# Finding a crystal of the right density among crystals that contain oxygen

We search 14 crystals that contain oxygen for a density of 6.692 g/cm³, within 0.200 g/cm³, calculating one candidate at a time with rVV10 in the unnamed code. What we know beforehand is the mean atomic mass of every candidate, listed here:

\begin{tabular}{lr}
\hline
candidate & mean atomic mass (u) \\
\hline
PbAs2Te2O2 (R-3m) & 92 \\
Ge4TeSeO2 (Pm) & 66 \\
FeH2O2 (P-3m1) & 18 \\
La2MnCdO6 (R-3) & 54 \\
TiTaMo2O8 (Pmm2) & 46 \\
In2Ge2O5 (P-3m1) & 51 \\
SrPbO2 (Pmc2\_1) & 82 \\
CaO (rock salt) & 28 \\
HC5SIO (P2\_1/c) & 26 \\
ZnGeSn2O4 (P4/nmm) & 55 \\
HfCdCu2O4 (P4mm) & 60 \\
PH13C16O2 (P-1) & 8 \\
Pb3TeO6 (Cmcm) & 85 \\
CaSnO2 (P4mm) & 48 \\
\hline
\end{tabular}

Earlier results for crystals that contain oxygen show that those with a higher mean atomic mass mostly have a higher density, and we use this to guide the choice of the next candidate.

Ge4TeSeO2 is calculated first, and its density is 4.930 g/cm³. Since the result is below the target, we turn to a crystal with a higher mean atomic mass, namely PbAs2Te2O2 (92 u). It gives 6.924 g/cm³. Taking the last two results as points on a straight line places the target at a mean atomic mass near 89 u. With 85 u, Pb3TeO6 is the nearest remaining candidate. It gives 6.740 g/cm³. We have therefore found the crystal in question and can stop here.